# Finding a wanted minimum optical phonon frequency among crystals of space group P6_3/mmc

Calculations with PBEsol in Quantum ESPRESSO are run on 9 crystals of space group P6_3/mmc, one after the other, until one has a minimum optical phonon frequency of 97.21 cm⁻¹ within 1.00 cm⁻¹. For each candidate, the volume per atom from earlier calculations is shown in the table.

| candidate | volume per atom (Å³) |
|---|---|
| Ta2PC | 13.2 |
| MoN | 9.8 |
| SrBrF | 22.2 |
| CsCdBr3 | 33.7 |
| NaS | 21.7 |
| LiNbO2 | 9.4 |
| BaH2 | 16.2 |
| Na3P | 23.1 |
| Ni3Pd | 11.6 |

The choice is guided by earlier results for crystals of space group P6_3/mmc. In these, the minimum optical phonon frequency is mostly lower where the volume per atom is larger. The search begins with CsCdBr3. The calculated minimum optical phonon frequency is 19.80 cm⁻¹. To bring the value up, a crystal with a smaller volume per atom is chosen. This is MoN (9.8 Å³), which gives 116.13 cm⁻¹. Drawing a straight line through the last two results gives a volume per atom near 14.5 Å³. Next is Ta2PC, with 13.2 Å³. It gives 92.46 cm⁻¹. Linear estimate: a volume per atom of about 12.5 Å³. Nearest candidate left: Ni3Pd, with 11.6 Å³. Result: 97.89 cm⁻¹. This crystal is the one that was looked for.